The question is at which strain along [0001] under uniaxial stress the uniaxial stress of NbSeS (P-6m2) reaches 0.8 GPa, within 0.2 GPa. Calculations with LDA in SIESTA answer it. Runs are available only at -3, -1.5, +1.5 and +3 %.

A first run is made at +3 %. The result is 1.6 GPa. The result so far is too high. Since more stretching needs more tensile stress, the next setting is +1.5 %. It gives 0.9 GPa. That is within the tolerance, so no further run is needed.